## Search for a target band gap among crystals of four elements

Among 12 crystals of four elements, one with a band gap of 5.46 eV within 0.20 eV is sought. Candidates are calculated one after another using HSE06@PBE in GPAW. The geometries used here come from an earlier relaxation with PBEsol. The table below lists the candidates together with their known mean atomic mass.

| candidate | mean atomic mass (u) |
|---|---|
| AlIn2As2P (Imm2) | 73 |
| SrZnNF (P4/nmm) | 47 |
| ZrHfSi2O8 (I-4m2) | 38 |
| ZnCdSi2O6 (C2/c) | 33 |
| Al2GaInN4 (Aem2) | 37 |
| GaInCdTe4 (I-4) | 115 |
| Cd3PbTe2Se2 (Cm) | 120 |
| NaCSN (Pbcm) | 20 |
| Al2InB5N8 (I-4m2) | 21 |
| BaNa4S2Br2 (P4/mmm) | 50 |
| Cs2Sn2I3Br3 (Cmmm) | 112 |
| MgZn5Te2S4 (P3m1) | 61 |

Earlier calculations on crystals of four elements indicate that mean atomic mass and band gap mostly move in opposite directions: a higher mean atomic mass usually accompanies a smaller band gap. The candidates are chosen accordingly.

The search begins with SrZnNF, whose band gap comes out as 2.55 eV. The value lies below the target. The search therefore moves to NaCSN, with a lower mean atomic mass of 20 u, and obtains 5.38 eV. This crystal is therefore the one sought, and the search ends.